Objective: a band gap of 1.106 eV ± 0.040 eV for GaP (wurtzite), reached by adjusting the share of Ga replaced by Al. Method: LDA, run in CP2K. The crystal structures were relaxed with PBE beforehand. Runs can only be made at the following settings: 0, 33.3, 66.7, 83.3 and 100 %.

Run 1 at 83.3 %: 1.573 eV.

Too high. With one point the trend is unknown, so 66.7 % is tried next, giving 1.551 eV.

The change was in the right direction but too small, so 0 % is run next and gives 1.103 eV.

The search ends here, since the result is close enough to the target. Total: three runs.

From the runs, the setting for exactly 1.106 eV is estimated by interpolation at about 0.4 %.